The question here is at which biaxial strain in the (001) plane the density of WMo (Cmmm) reaches 15.51 g/cm³, within 0.04 g/cm³. It is answered with PBEsol calculations in GPAW. For this question the available runs cover -4.5, -3, -1.5 and 0 % only.

At 0 %, the starting point, the calculation yields 14.97 g/cm³. The value so far is too low, and since stretching a crystal usually lowers its density, the next setting to try is −3 %, which gives 15.52 g/cm³. The result lies within the allowed deviation from the target, so the search ends after two runs.